At which pressure does Sr2HfRuO6 (P4/mmm) have a lattice parameter c of 7.972 Å, to within 0.007 Å? Calculations with SevenNet-0 in SevenNet are used to answer this. At present, the calculations can be carried out at 0, 2.5, 5 and 10 GPa only.

The search begins at 0 GPa, which gives 8.115 Å.

Our value at this stage is too high, and pressure usually shortens the lattice parameters. The next setting is therefore 5 GPa, with a result of 8.034 Å.

Next, 10 GPa is chosen as the setting nearest to 8.8 GPa, where a straight line through the last two runs meets the target. It gives 7.969 Å.

This lies within the tolerance, so the search ends here.